Screening crystals that contain titanium for a target mean nearest-neighbour distance

This search looks among 12 crystals that contain titanium for one with a mean nearest-neighbour distance of 2.8064 Å, within 0.0100 Å. Candidates are calculated one by one with PBE+D3(BJ) in VASP. For each candidate, the known mean atomic mass is shown in the table.

| candidate | mean atomic mass (u) |
|---|---|
| HfTiS4 (P2/m) | 59.1 |
| TiTaSe4 (P-6m2) | 90.8 |
| TiTeS (P3m1) | 69.2 |
| TiMo3Te4Se4 (P3m1) | 96.8 |
| HfTiBr2N2 (Pmm2) | 69.0 |
| Zr3TiSe4S4 (P3m1) | 63.8 |
| TiBr3 (P-1) | 71.9 |
| TiPbI6 (R3) | 127.1 |
| Ti2NbMoS8 (P3m1) | 45.1 |
| ZrTiSn2S8 (P2/m) | 52.7 |
| ZrTiSeS5 (Pm) | 47.3 |
| TiBr2Cl2 (Cmmm) | 55.7 |

Among crystals that contain titanium, a higher mean atomic mass mostly goes with a larger mean nearest-neighbour distance. This follows from earlier results and guides the search.

We start with HfTiS4, which gives 2.4487 Å. Too low. A crystal with a higher mean atomic mass is next. TiPbI6 has 127.1 u and gives 2.8120 Å. The value fits the target within the tolerance. The search ends after two runs.